# Selecting one of the crystals that contain ruthenium by its density of states near the Fermi level

Which of 12 crystals that contain ruthenium has a density of states near the Fermi level of 0.51 states/eV per atom, within 0.03 states/eV per atom? The density of states near the Fermi level is calculated for one candidate at a time with WC in FLEUR. All calculations start from structures that were relaxed earlier with PBE. The table gives the known mean atomic mass of all candidates.

```json
[
  {"candidate": "TaRu3 (Cu3Au type)", "mean atomic mass (u)": 121.04},
  {"candidate": "Ru6WMo (P-6m2)", "mean atomic mass (u)": 110.78},
  {"candidate": "Co3Ru (Cmmm)", "mean atomic mass (u)": 69.47},
  {"candidate": "Nb3Ru2C2N3 (Amm2)", "mean atomic mass (u)": 54.69},
  {"candidate": "NiRuSi4 (R-3m)", "mean atomic mass (u)": 45.35},
  {"candidate": "Al4CoNi2Ru (R-3m)", "mean atomic mass (u)": 48.16},
  {"candidate": "CoRuSiGe (P4mm)", "mean atomic mass (u)": 65.18},
  {"candidate": "RuBiO3 (R3c)", "mean atomic mass (u)": 71.61},
  {"candidate": "NiRuBi2 (P-3m1)", "mean atomic mass (u)": 144.43},
  {"candidate": "IrRuSi4 (R-3m)", "mean atomic mass (u)": 67.61},
  {"candidate": "Al2NiCuRu (I4mm)", "mean atomic mass (u)": 55.45},
  {"candidate": "Ni2RuSi (Heusler)", "mean atomic mass (u)": 61.64}
]
```

For crystals that contain ruthenium, earlier results suggest that the mean atomic mass and the density of states near the Fermi level mostly rise together. Candidates with a higher mean atomic mass are therefore expected to have a higher density of states near the Fermi level.

The first candidate is CoRuSiGe, with a density of states near the Fermi level of 0.72 states/eV per atom. The value is too high. We move to a lower mean atomic mass and take Al4CoNi2Ru (48.16 u), which gives 0.51 states/eV per atom. The result matches the target of 0.51 states/eV per atom within the tolerance, and this crystal is the one sought. The search ends after two runs.